Finding a crystal with a given surface energy among films with (11-20) faces

Here we search for a surface energy of 0.57 J/m², within 0.10 J/m², among 9 films with (11-20) faces. Candidates are calculated one at a time with SevenNet-0 in SevenNet. We start from the mean nearest-neighbour distance of each candidate, which earlier calculations provide. The values are collected below.

| candidate | crystal structure | film | mean nearest-neighbour distance (Å) |
|---|---|---|---|
| Sn2TeSe(11-20) | R-3m | 4.3 Å | 2.833 |
| Co2NiSi6(11-20) | P-3m1 | 3.8 Å | 2.279 |
| MgZnO2(11-20) | P3m1 | 9.8 Å | 1.950 |
| ZrNbC2(11-20) | R-3m | 9.6 Å | 2.185 |
| PdSb(11-20) | NiAs type | 8.2 Å | 2.689 |
| MgB2(11-20) | P6/mmm | 10.6 Å | 1.957 |
| HfTaC2(11-20) | R-3m | 7.9 Å | 2.181 |
| LiTaO3(11-20) | R3c | 7.8 Å | 1.910 |
| Cu2TeSe(11-20) | P-6m2 | 10.1 Å | 2.494 |

Earlier results tell us something useful here: among films with (11-20) faces, the surface energy is mostly lower when the mean nearest-neighbour distance is larger. The choice of candidates follows this trend.

The first candidate is MgZnO2(11-20), and its surface energy comes out as 1.13 J/m². The value is too high, so we choose HfTaC2(11-20), which has a larger mean nearest-neighbour distance of 2.181 Å. The calculation gives 2.95 J/m². This goes against the rule of thumb: HfTaC2(11-20) takes us further from the target. Clearly the mean nearest-neighbour distance is not the only factor, and the search goes on. We need a lower result, which points to a larger mean nearest-neighbour distance. Sn2TeSe(11-20), with 2.833 Å, gives 0.12 J/m². The last two results, joined by a straight line, point to a mean nearest-neighbour distance of about 2.729 Å. Among those left, PdSb(11-20) is closest at 2.689 Å. It gives 0.57 J/m². This is within the tolerance, so this crystal is the one we were looking for.